## Finding the biaxial strain in the (001) plane that gives LaAlO3 (Imma) a chosen volume per atom

At what biaxial strain in the (001) plane does the volume per atom of LaAlO3 (Imma) reach 11.536 Å³, to within 0.030 Å³? We answer this with calculations using MACE-MPA-0+D3(BJ) in MACE 0.3.16. We can carry out runs at 0, +1.2, +2.4 and +3.6 % and at no other settings.

Our first calculation is made at 0 %. It gives 10.943 Å³. So far the value is too low. Physics gives a clear hint here: stretching a crystal usually gives it more volume. Following that hint, we move to +1.2 % and obtain 11.132 Å³. By a straight-line estimate from the two latest runs, we need about +3.8 %. The closest setting is +3.6 %, which gives 11.520 Å³. This meets the tolerance, and no further runs are needed.

Here are all the runs from this section, arranged in the order in which they were performed.

| strain (%) | volume per atom (Å³) |
|---|---|
| 0 | 10.943 |
| 1.2 | 11.132 |
| 3.6 | 11.520 |